## Target bulk modulus among crystals of the Cu3Au type

Goal: a bulk modulus of 101.45 GPa, within 9.00 GPa, among 10 crystals of the Cu3Au type. One candidate per run, calculated with r2SCAN in VASP 6.6.1.

The table lists the volume per atom for each candidate, taken from earlier calculations.

```
candidate  volume per atom (Å³)
Ni3Au                     12.29
HfAl3                     16.72
Rb3Sr                     82.58
K3Sr                      70.49
AlCu3                     12.11
NbCd3                     19.59
HfIr3                     15.32
MnNi3                     11.20
Cs3Sr                     98.00
Pd3Ir                     14.71
```

For crystals of the Cu3Au type, the bulk modulus is mostly lower where the volume per atom is larger, according to earlier results. The next candidate is chosen on this basis. Starting with HfIr3, the result is 304.48 GPa. To lower the result, K3Sr is tried, with a larger volume per atom of 70.49 Å³. It gives 4.98 GPa. Next, with a smaller volume per atom: NbCd3 (19.59 Å³), giving 106.49 GPa. The search stops here, since this crystal matches 101.45 GPa.